Objective: one of 13 crystals that contain selenium with an elastic constant C12 of 55.86 GPa, to within 2.00 GPa. Method: LDA in Quantum ESPRESSO 7.5, one candidate per run.

The mean nearest-neighbour distance of the candidates, known from previous calculations, is listed below.

| candidate | structure | mean nearest-neighbour distance (Å) |
|---|---|---|
| ZnAlGaSe4 | I-4 | 2.3955 |
| BeCd2Te2Se | P3m1 | 2.5471 |
| BeSe | zinc blende | 2.2018 |
| LaSe | rock salt | 2.9889 |
| K2Se | antifluorite | 3.2170 |
| ZnCd2Te2Se | P3m1 | 2.6354 |
| MoTeSe | P-6m2 | 2.6028 |
| CdSe | zinc blende | 2.6052 |
| BaSe | rock salt | 3.2464 |
| Sn3TeSe2 | P-3m1 | 2.9783 |
| CaSe | rock salt | 2.8954 |
| MgCd2Te2Se | P3m1 | 2.6862 |
| ZnSe | zinc blende | 2.4093 |

Among crystals that contain selenium, previous calculations indicate that those with a larger mean nearest-neighbour distance mostly have a lower elastic constant C12, which is used to select the next candidate.

The first candidate, ZnCd2Te2Se, gives an elastic constant C12 of 37.71 GPa. The result is too low. Next is a crystal with a smaller mean nearest-neighbour distance: BeSe, with 2.2018 Å. It gives 57.00 GPa. This crystal is therefore identified as the one sought, and no further candidates are examined.